### The biaxial strain in the plane normal to [001] at which SiO2 (rutile) reaches a target volume per atom

We determine the biaxial strain in the plane normal to [001] at which SiO2 (rutile) has a volume per atom of 7.94 Å³. The tolerance is 0.01 Å³. Calculations use r2SCAN as implemented in the unnamed code. Calculations are available only at -2.45, 0, +1.06, +1.25, +4.55 and +4.78 %.

We start at 0 %. This gives 7.79 Å³. The current result is too low. It is known that stretching a crystal usually gives it more volume. This points to +4.55 %, which yields 8.34 Å³. The last two runs define a straight line. This line meets the target at about +1.24 %. We use +1.25 %, the nearest available setting, and obtain 7.94 Å³. It matches 7.94 Å³ within the tolerance. The search ends after three runs.